## Which of the crystals of three elements has the wanted volume per atom

Which of 12 crystals of three elements has a volume per atom of 8.9 Å³, within 0.3 Å³? The volume per atom is calculated for one candidate at a time. The calculations use PBEsol in VASP 6.6.1. Each candidate comes with a known mean atomic mass. The values are listed here.

| candidate | mean atomic mass (u) |
|---|---|
| ReWS6 (P4/mmm) | 70.30 |
| TaNb2P3 (Imm2) | 76.61 |
| Co4SiGe (R-3m) | 56.07 |
| Sc2ZnPd (Heusler) | 65.43 |
| AgBiO2 (P6_3/mmc) | 87.21 |
| MnGaNi (P6_3/mmc) | 61.12 |
| CoIrSi4 (P4/mmm) | 60.58 |
| MgWO4 (Cmcm) | 45.36 |
| AlBiO3 (R3c) | 56.79 |
| V6BC3 (Amm2) | 35.25 |
| TaAgP2 (R-3m) | 87.69 |
| LuNi2Ge2 (I4/mmm) | 87.52 |

Earlier results for crystals of three elements show a trend. Those with a higher mean atomic mass mostly have a larger volume per atom. This guides the choice.

The first calculation is for TaNb2P3. It gives a volume per atom of 15.5 Å³. This lies above the target. A lower mean atomic mass should help. MgWO4 is taken next, with a mean atomic mass of 45.36 u. The result is 13.3 Å³. That is too high. So the next crystal should have a lower mean atomic mass. The choice is V6BC3, with a mean atomic mass of 35.25 u. It gives 9.1 Å³. That is close enough to 8.9 Å³. So this crystal is the answer. It took three runs.